At which pressure does the volume per atom of Cd2SeS (P3m1) reach 26.25 Å³, within 0.04 Å³? Calculations with PBE+D4 in CP2K answer this. We can compute the crystal only at 0, 0.5, 1, 1.5 and 2 GPa.

We start at 0 GPa and obtain 26.95 Å³. The current value is too high. It is known that pressure lowers the volume per atom, so the search shifts to 0.5 GPa and finds 26.71 Å³. A linear estimate from the last two results points to about 1.46 GPa. We run the closest setting, 1.5 GPa, and get 26.26 Å³. That meets the target of 26.25 Å³ within the tolerance, so no further runs are needed.